For TeS2 (CdI2 type), the compressive stress along x is varied until the volume per atom comes to 23.09 Å³ within 0.04 Å³. Runs use the unnamed code with PBE+D3(BJ). Calculations can be run at -3, -2, 0 and 5 GPa and at no other settings.

Starting at 0 GPa, the result is 23.66 Å³. The result lies above the target, and a single run gives no direction. The run at 5 GPa gives 23.10 Å³. The result lies within the tolerance of the target, and the search stops after two runs.